Find the pressure that brings the lattice parameter b of Nb3Ru4Mo (Pmmm) to 5.97 Å within 0.01 Å. Calculations use r2SCAN in VASP. Restrict the search to 0, 5, 10 and 20 GPa, since these are the only settings at which runs can be carried out.

The first run, at 0 GPa, gives 6.01 Å. So far the result is too high, and pressure usually shortens the lattice parameters. This points to 10 GPa, where we obtain 5.93 Å. A straight line through the last two runs reaches the target at about 5.0 GPa. The nearest available setting is 5 GPa, which gives 5.97 Å. That is close enough to the target, so we stop here.